Which of 14 single layers has an electron affinity of 5.3 eV, within 0.1 eV? We calculate the electron affinity for one candidate at a time, with rev-vdW-DF2 in Quantum ESPRESSO.

The band gap of every candidate is known from earlier calculations. Here they are.

| candidate | band gap (eV) |
|---|---|
| Al2InTlBr8 | 2.378 |
| As2Se3 | 0.747 |
| MoSnO5 | 2.475 |
| Sc2Ge2Se5 | 0.979 |
| Ge2Sb2S5 | 0.694 |
| Bi3SbTe6 | 0.898 |
| P | 1.980 |
| Sb4Te3Se3 | 0.297 |
| CdI2 | 2.335 |
| ZrHf4Se10 | 0.536 |
| SnPb2O3 | 2.239 |
| CaCl2 | 5.743 |
| Ge2BrN | 1.098 |
| FePTe3 | 0.000 |

We choose the next candidate with a rule from earlier results. For single layers, the electron affinity is mostly smaller when the band gap is larger. The search begins with Al2InTlBr8, which gives 3.9 eV. Too low. We need a smaller band gap, so we take ZrHf4Se10 (0.536 eV). It gives 5.3 eV. The result is close enough to 5.3 eV, and the search stops here.